# Which of the crystals that contain germanium has the wanted maximum atomic spin moment

Which of the 9 crystals that contain germanium has a maximum atomic spin moment of 2.98 μB, within 0.20 μB? We calculate the maximum atomic spin moment of one candidate after another with PBE+U in VASP.

The following table gives the volume per atom of every candidate, as found in earlier calculations.

```
candidate	volume per atom (Å³)
Rb3CrGe2O7 (P6_3/mmc)	16.0
Eu2Pd5Ge4 (Cmce)	20.3
CrCoGeO4 (Pnma)	12.0
Eu2Ru3Si3Ge2 (Ibam)	17.8
Gd2Ga3Ge4 (Cmce)	20.5
Na2Co2Ge2O7 (Ama2)	13.9
Eu3Zn6Ge2 (Im-3m)	21.4
Eu2Co4Si3Ge (P4mm)	16.3
Eu2RhRuGe2 (Pmc2_1)	20.5
```

For crystals that contain germanium, earlier results indicate that the volume per atom and the maximum atomic spin moment mostly rise together, with a larger volume per atom going with a larger maximum atomic spin moment. We let this guide the search.

1. The search starts with Eu2Pd5Ge4, for which the result is 6.74 μB.
2. The value is too high. A smaller volume per atom should help, so we take Na2Co2Ge2O7, whose volume per atom is 13.9 Å³, and obtain 2.68 μB.
3. Since the result is below the target, we turn to a crystal with a larger volume per atom, namely Rb3CrGe2O7 (16.0 Å³). It gives 2.91 μB.

We have therefore found the crystal in question and can stop here.